Calculations with revTPSS in VASP are run on 10 crystals of space group P2_1/c, one after the other, until one has a minimum direct gap of 3.8 eV within 0.1 eV. All structures had first been relaxed using r2SCAN.

We already have the mean atomic mass for every candidate, as follows.

| candidate | mean atomic mass (u) |
|---|---|
| TiO2 | 27 |
| Na3BN2 | 18 |
| NaSb | 72 |
| HgP4 | 65 |
| KSb | 80 |
| ZrHfO4 | 56 |
| CdP4 | 47 |
| Y2Si2O7 | 31 |
| CsSb | 127 |
| ZrO2 | 41 |

For crystals of space group P2_1/c, a higher mean atomic mass mostly goes with a smaller minimum direct gap. The choice of candidate follows this. A first calculation on Y2Si2O7 gives 5.2 eV. The value is above the target, so we pick a higher mean atomic mass. ZrHfO4 has 56 u and gives 3.8 eV. This meets the target of 3.8 eV. The search ends here.